**Picking a crystal from crystals of space group P4/mmm by its mean nearest-neighbour distance**

Among 13 crystals of space group P4/mmm, the search looks for one whose mean nearest-neighbour distance comes to 2.888 Å, give or take 0.030 Å, calculating candidates one by one with PW91 in GPAW 26.7.0.

The following table gives the known mean atomic mass for every candidate.

```
candidate  mean atomic mass (u)
ScInN2                     46.9
AgBiSe2                   118.7
CsKCl2                     60.7
TaMoC2                     75.2
ScAlN2                     25.0
NbIr                      142.6
HfTiC2                     62.6
Lu2ScAlO6                  51.8
TaWC2                      97.2
La2ScAlO6                  44.6
SrCdF4                     46.0
Ba2InAgO4                  70.2
ScGaN2                     35.7
```

The choice is guided by a trend seen in earlier results for crystals of space group P4/mmm: those with a higher mean atomic mass mostly have a larger mean nearest-neighbour distance as well. The search starts with La2ScAlO6, which gives 2.087 Å. The result falls short, which calls for a crystal with a higher mean atomic mass. The choice falls on AgBiSe2, at 118.7 u, and the calculation gives 2.881 Å. That is within the tolerance, so this crystal is the one the search was looking for, found after two runs.